I wanted to find the shear strain between [010] and [100] at which NaScSe2O6 (Pnma) has a band gap of 3.686 eV (tolerance 0.005 eV), so I ran SIESTA with LDA at several settings. All structures had been relaxed with r2SCAN first, and I used them as they were. Of all the settings, only 0, +2.25, +4.5 and +6.75 % are open to me for runs.

My first run, at +2.25 %, gave 3.752 eV. Since the value was too high and one run says nothing about the direction, I checked 0 % too and found 3.795 eV. Following a straight line through the last two results, I expected the target near +5.7 %. So I tried +6.75 %, the nearest setting, and got 3.686 eV. This is close enough to 3.686 eV, and the search ended with that run.